For ZrSnSe4 (Imma), the biaxial strain in the (100) plane is sought at which the mean nearest-neighbour distance equals 2.744 Å within 0.001 Å. The search uses MACE-MPA-0 as implemented in MACE. Calculations can be run only at the following settings: -1, 0, +1 and +2 %.

Starting at -1 % yields 2.729 Å. The value so far is too low. Since stretching a crystal usually moves its atoms apart, the next setting lies on the side this indicates, and 0 % gives 2.734 Å. On a linear estimate from the two most recent runs, the target lies near +2.0 %. A run at +2 %, the nearest available setting, gives 2.744 Å. This falls within tolerance, so the search is complete after three runs.

All runs discussed in this section are collected in the table below, in chronological order.

```json
[
  {"strain (%)": -1, "mean nearest-neighbour distance (Å)": 2.729},
  {"strain (%)": 0, "mean nearest-neighbour distance (Å)": 2.734},
  {"strain (%)": 2, "mean nearest-neighbour distance (Å)": 2.744}
]
```